Among 10 crystals of space group P-3m1, we look for a Young's modulus of 209 GPa, give or take 20 GPa. The candidates are calculated one after another using MACE-MPA-0 in MACE.

For each candidate, the volume per atom is known from earlier calculations and appears below.

```
candidate   volume per atom (Å³)
ScAlCu2O4                 11.751
ScFeAu2O4                 13.621
Zr3HfRu2N6                11.722
Mg2GeO4                   11.388
AlPd2Si2                  15.639
Sr3Ta2NbO9                13.469
CrPtSb2                   20.800
ZnNiBi2                   22.450
HfTi2C3                   11.031
Ta2VC3                    10.503
```

In earlier results for crystals of space group P-3m1, volume per atom and Young's modulus mostly move in opposite directions: a larger volume per atom tends to mean a lower Young's modulus.

The first candidate is Zr3HfRu2N6, with a Young's modulus of 252 GPa.

That is too high, so the next candidate should have a larger volume per atom: Sr3Ta2NbO9, with 13.469 Å³. It gives 195 GPa.

This crystal is the one we were looking for, and the search stops here.